### Reaching a target electronic permittivity in ZrCoBi (half-Heusler) by adjusting the strain along [110] under uniaxial stress

This section asks what strain along [110] under uniaxial stress brings the electronic permittivity of ZrCoBi (half-Heusler) to 20.25. A tolerance of 0.01 applies, and the calculations use PBEsol in VASP. Runs can be carried out at -1.5, -0.75, 0, +0.75 and +1.5 %, and at no other setting.

The initial run is made at +0.75 % and gives 20.17.

This value is too low. One run does not show which way to move, so a second run is made at -0.75 %. It gives 20.06.

A linear estimate from the last two results points to about +1.84 %. The closest setting that can be used is +1.5 %. It yields 20.25.

This meets the target of 20.25 within the tolerance. Three runs were needed in total.

For reference, the runs are listed below. The order follows the sequence of the calculations.

| strain (%) | electronic relative permittivity |
|---|---|
| 0.75 | 20.17 |
| -0.75 | 20.06 |
| 1.5 | 20.25 |